At which biaxial strain in the (0001) plane does Cd2TeSe (P3m1) have a volume per atom of 33.8 Å³, within 0.1 Å³? To find out, we run SevenNet-l3i5 calculations in SevenNet 0.13.0 at several settings. Here the available settings are 0, +0.75, +1.5 and +2.25 %, and results exist for no others.

We begin at 0 % and obtain 33.2 Å³.

As the value we have is too low, we use the fact that stretching a crystal usually gives it more volume to decide where to go next. This points to +1.5 %, for which the calculation gives 33.8 Å³.

This is within the tolerance, so the search ends here after two runs.